## Choosing the biaxial strain in the (001) plane that gives TiGa (P4/mmm) a target density

The density of TiGa (P4/mmm) is to be brought to 6.045 g/cm³, within 0.010 g/cm³, by choosing the biaxial strain in the (001) plane. Calculations use PBE in GPAW. Only the settings -2.4, -1.2, 0, +1.2 and +2.4 % are available for calculation.

A first calculation at 0 % gives 6.179 g/cm³. The search has so far given a value that is too high. We used the fact that stretching a crystal usually lowers its density to choose the next setting. That setting is +1.2 %. The result is 6.105 g/cm³.

A straight line through the last two runs reaches the target at about +2.2 %. The nearest available setting is +2.4 %, which gives 6.040 g/cm³. The target is met within the tolerance. The search ends with this run.